The aim is a strain normal to the plane of -0.400 % (tolerance 0.040 %) for TaW4Si9Ge (I4mm), to be reached by varying the biaxial strain in the (001) plane. Calculations use PBE in VASP. Calculations are available only at -1, -0.5, +0.5 and +1 %.

The search begins at +0.5 %, with a result of -0.191 %. The value obtained so far is too high. It is known that a crystal that is stretched in a plane usually gets thinner across it, so the search moves to +1 % and obtains -0.376 %. No further adjustment is required, as this result meets the tolerance.